# Finding the strain along [11-20] under uniaxial stress that gives NbN (WC type) a target density

At which strain along [11-20] under uniaxial stress does the density of NbN (WC type) come to 8.55 g/cm³, within 0.01 g/cm³? Calculations with LDA in GPAW answer this. No values are stored for settings other than -3, -2, -1 and 0 %.

A first calculation at -2 % yields 8.65 g/cm³. It is known that stretching a crystal usually lowers its density. With the current value too high, the next setting is 0 %, and it gives 8.55 g/cm³. This is within the tolerance, so the search ends here.